# Finding the biaxial strain in the (0001) plane that brings V3Sb2 (R-3m) to a chosen density of states near the Fermi level

At which biaxial strain in the (0001) plane does the density of states near the Fermi level of V3Sb2 (R-3m) reach 0.76 states/eV per atom, within 0.01 states/eV per atom? Calculations with r2SCAN in VASP answer this. Only the settings -2, -1, 0, +1 and +2 % are available for calculation.

The search opens at 0 % with a result of 0.79 states/eV per atom. Too high. To find the direction, we add a run at +2 % and obtain 0.85 states/eV per atom.

Drawing a straight line through the two latest points puts the target near −1.0 %. At −1 %, the nearest setting we can use, the value is 0.76 states/eV per atom. The value falls inside the tolerance around the target, which ends the search after three runs.